Locating a given effective electron mass among crystals that contain antimony

A search was made among 12 crystals that contain antimony for an effective electron mass of 0.495 mₑ, within 0.010 mₑ, with each candidate calculated in turn using r2SCAN in VASP 6.6.1. Earlier calculations had already provided the minimum direct gap for each candidate, as shown below.

```
candidate              minimum direct gap (eV)
Mg2Sb2O7 (C2/m)                           3.17
MgGeSb2 (Pna2_1)                          0.74
AlGaSbAs (I2_12_12_1)                     1.12
Sb2TeSeS (Cc)                             1.21
Al4SbAs3 (R3m)                            1.20
AlGaIn2Sb4 (Pmm2)                         0.44
Cd4Sb6ICl (C2)                            1.45
RbMgSb (P4/nmm)                           1.53
K3SbO4 (P-43n)                            3.35
AlGa3Sb4 (P3m1)                           0.43
GaB2Sb2As (Imm2)                          1.43
TlSbF8 (Amm2)                             2.18
```

Earlier results for crystals that contain antimony showed that those with a larger minimum direct gap mostly had a larger effective electron mass, and this guided the choice of candidates.

For Mg2Sb2O7, the first candidate, the calculated effective electron mass was 0.365 mₑ. The value lay below the target, so the search moved to a larger minimum direct gap. For K3SbO4, with 3.35 eV, the calculation gave 0.500 mₑ. The value agreed with the target of 0.495 mₑ, so this crystal was taken as the one sought.